This search covers 9 crystals of three elements. The target is a density of 6.394 g/cm³, within 0.200 g/cm³. We run LDA in VASP 6.6.1 for one candidate at a time.

Each candidate has a known mean atomic mass. You find it in the following table.

| candidate | structure | mean atomic mass (u) |
|---|---|---|
| Zn2PdRu | Pmm2 | 85 |
| HfNiGe | P6_3mc | 103 |
| CoAgSb2 | P-3m1 | 103 |
| GeSnO4 | Cmmm | 43 |
| HfWN | Cm | 125 |
| GaBiO3 | R3c | 65 |
| In2Ni3Au | P6/mmm | 100 |
| MgCdO2 | P4/nmm | 42 |
| InCuO2 | P6_3/mmc | 53 |

For crystals of three elements, earlier results show that a higher mean atomic mass mostly goes with a higher density. We use this to pick the next candidate.

The search begins with GaBiO3, which gives 9.296 g/cm³. The result is too high, so we go to a lower mean atomic mass. The next candidate is MgCdO2 (mean atomic mass 42 u). We get 6.318 g/cm³. So this crystal is the one we wanted. We stop.